## A target effective hole mass among crystals of three elements

Among 14 crystals of three elements, the task is to find a crystal whose effective hole mass is 1.138 mₑ to within 0.060 mₑ. The effective hole mass is calculated with LDA, in VASP 6.6.1, candidate by candidate. Earlier calculations give the following minimum direct gap for each candidate.

| candidate | minimum direct gap (eV) |
|---|---|
| InBN2 (R3m) | 0.9 |
| Ca2IBr3 (P-6m2) | 3.0 |
| LuTaO4 (Cmc2_1) | 3.7 |
| CsYTe2 (R-3m) | 1.7 |
| Sc4InN5 (R-3m) | 1.3 |
| AlGa4As5 (R3m) | 0.7 |
| Li3ICl2 (I4/mmm) | 4.6 |
| LaAlO3 (P3m1) | 2.8 |
| W2Se3S (P3m1) | 1.4 |
| Mg7ZnO8 (Cmmm) | 4.3 |
| Al5As4P (I-4) | 1.8 |
| Al2GaP3 (P3m1) | 2.0 |
| CdGeN2 (R-3m) | 1.2 |
| Al6AsP5 (P-4m2) | 1.3 |

Earlier results for crystals of three elements show that those with a larger minimum direct gap mostly have a larger effective hole mass, which guides the choice.

The first candidate is CdGeN2, with an effective hole mass of 0.586 mₑ.

The last result is too low, so a crystal with a larger minimum direct gap comes next: Al2GaP3, at 2.0 eV. It gives 0.285 mₑ.

The result for Al2GaP3 moved away from the target, against the rule of thumb, so the minimum direct gap is not all that counts. The search continues. As the value is below the target, LuTaO4 is chosen next for its larger minimum direct gap of 3.7 eV. It yields 1.781 mₑ.

Drawing a straight line through the last two points gives a minimum direct gap of roughly 3.0 eV. Nearest among the rest is Ca2IBr3 (3.0 eV), yielding 2.114 mₑ.

The rule of thumb fails for Ca2IBr3, whose result lies further from the target. The minimum direct gap is not the only factor. The search goes on. As the value is above the target, LaAlO3 is chosen next for its smaller minimum direct gap of 2.8 eV. It yields 1.129 mₑ.

This crystal is the one sought, and the search ends.